This entry records the search for the thickness of a film with (11-20) faces at which the minimum direct gap of BeTe (wurtzite) reaches 2.272 eV, within 0.020 eV. Each run is a PBE calculation performed in Quantum ESPRESSO. Calculations are available only at the following settings: 4, 8, 12 and 16 Å.

Starting at 16 Å, the value obtained is 2.218 eV. At the extreme setting used first, the value was too low. This leaves only the settings on one side to be tried. The run at 8 Å gives 2.429 eV. Between 8 Å and 16 Å the value passes through the target, so a run at 12 Å is made in that interval. It returns 2.279 eV. The result is within the tolerance, so no further run is needed. In total, three runs were made.

For reference, all runs are summarised below in chronological order.

```
thickness (Å)  minimum direct gap (eV)
16                               2.218
8                                2.429
12                               2.279
```